r2SCAN calculations in VASP are used to find the biaxial strain in the (001) plane at which the density of ZnSiN2 (Pna2_1) equals 4.917 g/cm³ to within 0.008 g/cm³. Runs are available at -0.5, 0, +0.5 and +1 % and at no other settings.

We begin at 0 % and obtain 4.900 g/cm³. The value obtained so far is too low. Since stretching a crystal usually lowers its density, the next run uses −0.5 %, which gives 4.938 g/cm³. The search ends without a match. The target of 4.917 g/cm³ falls between the results of −0.5 % and 0 %, which are adjacent among the available settings, yet neither comes within the tolerance. Of the two, 0 % is closer, at 4.900 g/cm³, and linear interpolation puts the target near −0.22 %.